The task in this entry is to find, among 9 crystals of space group R3m, one whose effective hole mass is 0.278 mₑ within 0.050 mₑ. Each candidate is calculated separately with PBEsol in VASP 6.6.1. For each candidate, the table gives its band gap from earlier calculations.

```json
[
  {"candidate": "B5Sb2AsP2", "band gap (eV)": 0.3},
  {"candidate": "Mg5TeSeS3", "band gap (eV)": 1.1},
  {"candidate": "Zn4Cd3Se3S4", "band gap (eV)": 0.7},
  {"candidate": "LiAsSe2", "band gap (eV)": 0.5},
  {"candidate": "Zn3CdSe3S", "band gap (eV)": 1.1},
  {"candidate": "VCu3SeS3", "band gap (eV)": 1.0},
  {"candidate": "WSiSn2O8", "band gap (eV)": 1.7},
  {"candidate": "ScFeSb2O6", "band gap (eV)": 0.8},
  {"candidate": "Ca2ZrTiO6", "band gap (eV)": 2.8}
]
```

I choose candidates with the help of earlier results for crystals of space group R3m: in these, the band gap and the effective hole mass mostly rise together, so a larger band gap points to a larger effective hole mass. The first candidate is LiAsSe2, and its effective hole mass comes out as 0.442 mₑ. That is too high, so I turn to a crystal with a smaller band gap: B5Sb2AsP2, whose band gap is 0.3 eV. It gives 0.256 mₑ. So this is the crystal the search was meant to find.